We sought, among 9 crystals of space group I4/mmm that contain oxygen, a crystal with a longitudinal speed of sound of 7.4 km/s to within 0.2 km/s. Candidates were calculated one after another with MACE-MPA-0 using MACE.

The known values of the mean atomic mass for the candidates are given in the following table.

```
candidate      mean atomic mass (u)
Ba3Sc2O6                         54
Cs5RbBr2O2                       94
Ba2Hf2S5O                        81
Sr4As2O                          74
Ba2SrCaTi4O12                    39
Sr4Sb2O                          87
Sr4Bi2O                         112
ZnCd4O5                          60
Li2Ta2CdO7                       50
```

Earlier results establish a tendency within crystals of space group I4/mmm that contain oxygen: those with a higher mean atomic mass mostly have a lower longitudinal speed of sound. The candidates were chosen with this in mind.

We began with Sr4Bi2O, for which the longitudinal speed of sound is 3.6 km/s. As the result falls short of the target, we turned to a crystal with a lower mean atomic mass, namely Li2Ta2CdO7 (50 u), which yields 5.5 km/s. Since the result is too low, Ba2SrCaTi4O12, whose mean atomic mass is lower at 39 u, was calculated next, giving 7.7 km/s. The search concluded without a match. On the basis of the results obtained and the rule that guided the selection, the desired crystal should have a mean atomic mass between 39 u and 50 u, but none of the untried candidates falls within this interval. The closest result was that of Ba2SrCaTi4O12, at 7.7 km/s.